Question: which of 13 crystals of space group Cm that contain tellurium has a minimum direct gap of 1.107 eV, within 0.030 eV? We calculate the minimum direct gap with PBEsol in SIESTA, one candidate at a time.

From earlier calculations, the formation energy of each candidate is already known:

| candidate | formation energy (eV/atom) |
|---|---|
| Ge3Sn2Te3S2 | −0.257 |
| Zn2CdHgTe4 | −0.248 |
| Sb2As2Te5Se | −0.075 |
| Ge3SnTe4 | −0.147 |
| Ge2Sn2Te3Se | −0.242 |
| Zn6Te3SeS2 | −0.468 |
| Cd6Te3SeS2 | −0.445 |
| Mg2CdHgTe4 | −0.517 |
| Sc2Sb2Te5Se | −0.702 |
| CdHgSn2Te4 | −0.206 |
| Zn4TeSe3 | −0.485 |
| Cd4Te2SeS | −0.433 |
| Ge4SnTe5 | −0.145 |

In earlier results for crystals of space group Cm that contain tellurium, formation energy and minimum direct gap mostly move in opposite directions: a higher formation energy, a smaller minimum direct gap. That tells us where to look. The first crystal calculated is CdHgSn2Te4. Result: 0.608 eV. Below target. Next is Zn4TeSe3, with a lower formation energy of −0.485 eV/atom. Result: 1.052 eV. On a straight line through the last two points, the target needs a formation energy of roughly −0.520 eV/atom. Nearest among those left: Mg2CdHgTe4, at −0.517 eV/atom. It gives 1.125 eV. That matches the target of 1.107 eV, so this crystal is the one, found after three runs.